Picking one of the crystals that contain iron to match an elastic constant C44

Question: which of 10 crystals that contain iron has an elastic constant C44 of 62 GPa, within 5 GPa? Elastic constant C44 was calculated one candidate at a time with PBE in SIESTA 5.4.2. Known formation energies from earlier calculations, per candidate:

```
candidate,structure,formation energy (eV/atom)
Cr2FeRuN,P4/mmm,-0.15
FeAgAs,P4/nmm,0.09
Fe3Pt,Cu3Au type,-0.09
FeCo,CsCl type,-0.09
Fe3Ag,Cu3Au type,0.34
FeNi,P4/mmm,-0.08
FeNi3,Cu3Au type,-0.10
Fe3SnC,Pm-3m,0.12
Fe3Pd,Cu3Au type,0.05
FeCu2H6,Fm-3m,0.26
```

For crystals that contain iron, previous results show a trend: higher formation energy, mostly lower elastic constant C44. The choice of candidates follows it.

1. FeCo first: 146 GPa.
2. Above target, so the next candidate has a higher formation energy: Fe3SnC at 0.12 eV/atom. It gives 104 GPa.
3. A straight line through the last two results puts the target at a formation energy of about 0.33 eV/atom. The closest remaining candidate is Fe3Ag (0.34 eV/atom), which gives 59 GPa.

This crystal meets the target within the tolerance. Total: three runs.